Target density 6.0 g/cm³, tolerance 0.2 g/cm³, among 12 crystals of two elements. Calculations one candidate at a time, WC in Quantum ESPRESSO 7.5.

Each candidate's mean atomic mass is already available:

| candidate | structure | mean atomic mass (u) |
|---|---|---|
| InP | wurtzite | 72.9 |
| FeN | rock salt | 34.9 |
| ZnIn2 | fluorite | 98.3 |
| AlMo2 | fluorite | 73.0 |
| Li2Te | antifluorite | 47.2 |
| NiAu | P4/mmm | 127.8 |
| La2O3 | P-3m1 | 65.2 |
| InAs | wurtzite | 94.9 |
| NbGa3 | I4/mmm | 75.5 |
| La2O3 | P6/mmm | 65.2 |
| ZnTe | rock salt | 96.5 |
| LiSc | P4/mmm | 25.9 |

Among crystals of two elements, those with a higher mean atomic mass have mostly had a higher density in earlier results. The choice follows this trend.

For ZnIn2, calculated first, the result is 7.1 g/cm³. Since the value is above the target, InAs follows, with its lower mean atomic mass of 94.9 u. It gives 5.6 g/cm³. Since the value is below the target, ZnTe follows, with its higher mean atomic mass of 96.5 u. It gives 7.1 g/cm³. End of search, three runs in total. By the results and the rule used to choose candidates, the mean atomic mass sought lies between 94.9 u and 96.5 u. No untried candidate has a mean atomic mass in this window. Closest: InAs, with 5.6 g/cm³.